**Strain along [010] under uniaxial stress required for a target transverse strain in MgZn2CdO4 (Cm)**

This record addresses the following question: at which strain along [010] under uniaxial stress does the transverse strain of MgZn2CdO4 (Cm) reach 0.5 %, within 0.1 %? The answer is determined by calculations with PW91 in SIESTA. Calculations are available only at the following settings: -3, -1.5, +1.5 and +3 %.

At +1.5 %, the initial calculation yields -0.6 %. As a crystal that is stretched in one direction usually shrinks across it, and the value obtained so far was too low, the search continued with -3 %. The result was 1.0 %.

From the last two points, a linear estimate puts the target at roughly -1.6 %. The nearest setting is -1.5 %, where the result is 0.5 %. As the result falls within the tolerance, the search is complete.

For reference, every run described above is collected in the table below, in chronological order.

```
strain (%)  transverse strain (%)
1.5                          -0.6
-3                            1.0
-1.5                          0.5
```